For ZrHf2VSe8 (P-3m1), the biaxial strain in the (0001) plane required for a volume per atom of 22.57 Å³ within 0.07 Å³ is located by successive PBE+D3(BJ) runs in the unnamed code. Calculations are available only at the following settings: -2, -1, 0, +1 and +2 %.

An initial run at 0 % gives 22.90 Å³. The result so far is too high. Given that stretching a crystal usually gives it more volume, −1 % is chosen next and yields 22.56 Å³. This lies within the tolerance, and the search ends. An interpolated value of about −0.97 % corresponds to exactly 22.57 Å³.